## Finding the pressure that gives InSb (zinc blende) a chosen density

The aim is to find the pressure that brings the density of InSb (zinc blende) to 6.3 g/cm³, to within 0.1 g/cm³. Calculations use PBEsol in VASP. Any run has to use one of 0, 2, 4, 6 and 8 GPa.

The first run, at 2 GPa, gives 5.9 g/cm³. The value so far is too low. Since pressure raises the density, the next run uses 4 GPa, which gives 6.1 g/cm³. From a straight line through the two latest results, the target should lie near 6.0 GPa. The closest setting, 6 GPa, gives 6.3 g/cm³. The target of 6.3 g/cm³ is thus met within the tolerance after three runs.

For reference, all runs appear in the following table in order of execution.

| pressure (GPa) | density (g/cm³) |
|---|---|
| 2 | 5.9 |
| 4 | 6.1 |
| 6 | 6.3 |